The goal is to find the pressure that brings the lattice parameter a of PbTiO3 (P4mm) to 3.83 Å, with a tolerance of 0.01 Å. Each run is an LDA calculation in SIESTA 5.4.2. The settings you can choose from are 0, 5, 10 and 20 GPa, and nothing in between can be run.

Starting at 0 GPa, we obtain 3.88 Å.

The current value is too high. We know that pressure usually shortens the lattice parameters. That points to 5 GPa as the next setting, and it gives 3.86 Å.

A straight line through the last two runs reaches the target at about 12.5 GPa. The nearest available setting is 10 GPa, which gives 3.84 Å.

The result is within the tolerance, and the search is finished after three runs.